Identifying a crystal with a specified substitution energy among indium-doped crystals

Calculations with PBEsol in VASP were used to find which of 13 indium-doped crystals has a substitution energy of 1.4 eV, within 0.2 eV. We calculated one candidate at a time.

The distance to the site's neighbours of each candidate is known from earlier calculations and is listed below.

```
candidate   crystal structure                      defect  mean distance to neighbours (Å)
Ge3TeSeS                 P3m1  In-doped, cell of 24 atoms                            2.854
WMoN2                    P3m1  In-doped, cell of 36 atoms                            2.371
Cd2GeSnO6                  R3  In-doped, cell of 40 atoms                            2.122
AlNiCu                   I4mm  In-doped, cell of 27 atoms                            2.708
CaMgNi4                 F-43m  In-doped, cell of 24 atoms                            2.897
TiGeO4                   Cmmm  In-doped, cell of 24 atoms                            2.113
Cd4TeSe3                 P3m1  In-doped, cell of 32 atoms                            2.774
Zn3Hg3SeS5               P3m1  In-doped, cell of 36 atoms                            2.596
ZnHgSeS                  Pmm2  In-doped, cell of 32 atoms                            2.564
Hf3N4                   Fd-3m  In-doped, cell of 28 atoms                            2.146
NbSiC2                    R3m  In-doped, cell of 28 atoms                            2.229
Li2ZnPd4Sn               R-3m  In-doped, cell of 32 atoms                            2.707
ZrHf3O8                  Pmm2  In-doped, cell of 24 atoms                            2.102
```

In earlier results for indium-doped crystals, crystals whose distance to the site's neighbours is larger mostly have a lower substitution energy. We rely on this trend when selecting candidates.

In-doped ZrHf3O8 was calculated first and gave a substitution energy of 8.3 eV. With the result above the target, we turned to In-doped Ge3TeSeS, whose distance to the site's neighbours of 2.854 Å is larger. It yielded -0.2 eV. A linear estimate from the last two results places the target near a distance to the site's neighbours of 2.712 Å. The closest remaining candidate is In-doped AlNiCu (2.708 Å), which gave 1.4 eV. The search ended with In-doped AlNiCu, which gave 1.4 eV and met the target of 1.4 eV.